Which of 12 crystals that contain scandium has a formation energy of -1.482 eV/atom, within 0.090 eV/atom? Candidates are calculated one by one with r2SCAN in the unnamed plane-wave code. Earlier calculations give the mean nearest-neighbour distance of each candidate:

| candidate | structure | mean nearest-neighbour distance (Å) |
|---|---|---|
| Sc4AlN5 | C2/m | 2.18 |
| ScGa2InSe6 | P-3m1 | 2.57 |
| La2ScInO6 | R-3 | 2.15 |
| Y2ScInN4 | I-4m2 | 2.32 |
| Sc2GeSe | R-3m | 2.73 |
| YSc2AlO6 | P-6m2 | 2.02 |
| Sc2AsS | R-3m | 2.67 |
| YSc3Al4In4N12 | P3m1 | 2.17 |
| YScInN3 | Amm2 | 2.17 |
| ScAlSb2O6 | R3m | 1.96 |
| ScNbPb2O6 | Amm2 | 2.03 |
| Y2ScIn3N6 | Pm | 2.17 |

For crystals that contain scandium, a larger mean nearest-neighbour distance has mostly come with a higher formation energy in earlier results, and the choice uses this.

1. Starting with Sc2AsS gives -1.904 eV/atom.
2. The last result is below the target, so the search moves to a larger mean nearest-neighbour distance. Sc2GeSe, with 2.73 Å, gives -1.444 eV/atom.

Done in two runs: this crystal is the one that was looked for.